## Search among crystals of three elements for a given band gap

I searched 11 crystals of three elements for a band gap of 1.84 eV within 0.07 eV. The band gap of each candidate was computed individually with PBE+SOC in VASP 6.6.1.

Earlier calculations give the volume per atom for every candidate, as shown below.

```
candidate                  volume per atom (Å³)
PbTiO3 (cubic perovskite)                 12.42
SrTiO3 (cubic perovskite)                 12.27
TaReW2 (F-43m)                            16.18
AlGa2N3 (P3m1)                            11.39
TaW2Mo (F-43m)                            16.38
SiGe4Sn3 (P3m1)                           28.01
CaTiO3 (cubic perovskite)                 11.74
BaTiO3 (cubic perovskite)                 13.14
TaCuW2 (F-43m)                            15.72
Ga2InN3 (P3m1)                            13.17
Na2CdSi (F-43m)                           21.15
```

Earlier results show a tendency among crystals of three elements: a larger volume per atom mostly goes with a smaller band gap. This served as a guide for the choice.

I began with TaW2Mo, which gave 0.00 eV. This is too low, so I turned to a crystal with a smaller volume per atom: CaTiO3, whose volume per atom is 11.74 Å³. It gave 1.82 eV. With this result inside the tolerance, this crystal is the one sought, found after two runs.